Using GFN1-xTB in tblite, we look for the biaxial strain in the (001) plane that brings the volume per atom of Ti4CN3 (Pmmm) to 9.54 Å³, within 0.03 Å³. The set of allowed settings is limited to 0, +1.5, +3 and +4.5 %.

The search begins with a run at +3 %, which gives 9.71 Å³. We know that stretching a crystal usually gives it more volume. With the current value too high, this points to +1.5 % as the next setting, which gives 9.53 Å³. This is within the tolerance, so the search ends after two runs.